Which of 13 crystals that contain caesium has a band gap of 3.074 eV, within 0.200 eV? The band gap is determined for one candidate at a time with GPAW using HSE06@PBE. The structures had been optimised beforehand with r2SCAN, a different method from that of the present calculations. Listed below is the known mean atomic mass of each candidate crystal.

```
candidate    structure  mean atomic mass (u)
Cs4Bi2AsCl3         Cm                   113
CsHF2           I4/mcm                    43
Cs3AuGe4          Pmmn                   111
CsAuI3          I4/mmm                   142
Cs3As2I9         P-3m1                   121
Cs2SnPbBr6      P4/mmm                   107
CsBrO3             R3m                    52
CsRb6Na5O12       Pmm2                    40
CsRbPdBr5F        Imm2                    83
CsGeI2Br          Pmmm                   108
CsIO3              R3m                    62
CsSnI2Br          Pmmm                   117
CsLaSb2O7       P4/mmm                    57
```

Since earlier results for crystals that contain caesium show that those with a higher mean atomic mass mostly have a smaller band gap, the mean atomic mass of each candidate offered a guide to where its band gap would lie.

Beginning with Cs4Bi2AsCl3, one obtains a band gap of 0.534 eV. As the result falls short of the target, the search turns to a crystal with a lower mean atomic mass, namely CsRbPdBr5F (83 u), and obtains 1.592 eV. A straight line through the last two points indicates a mean atomic mass of about 41 u, and CsRb6Na5O12, whose mean atomic mass of 40 u is the nearest among the rest, returns 3.146 eV. CsRb6Na5O12 meets the target with 3.146 eV, after three runs.